The search ran over 9 crystals that contain gallium, looking for a Young's modulus of 86 GPa within 2 GPa. Candidates were calculated one after another with PBE in VASP.

From earlier calculations we already had the formation energy of each candidate, listed below.

```
candidate,formation energy (eV/atom)
Al3Ga3Sb3As2P (P31m),-0.268
Sc4GaIn (P-6m2),-0.414
GaIn3Sb3P (Pmm2),-0.105
GaAs (P4/mmm),0.182
Ga4SbAs2P (P-42m),-0.281
Al2Ga3InN6 (P-4m2),-0.644
GaIn5As6 (Cm),-0.252
Al5GaAsP5 (Pmm2),-0.567
Ga3In3AsP5 (P3m1),-0.279
```

The choice was guided by earlier results for crystals that contain gallium, where those with a higher formation energy mostly had a lower Young's modulus.

The first candidate was GaIn5As6, and its Young's modulus came out as 68 GPa. Since the result was below the target, we moved to a lower formation energy and took Ga4SbAs2P (−0.281 eV/atom), which gave 93 GPa. With the result above the target, we chose Al3Ga3Sb3As2P, which had a higher formation energy at −0.268 eV/atom, and got 86 GPa. So this was the crystal we had been looking for.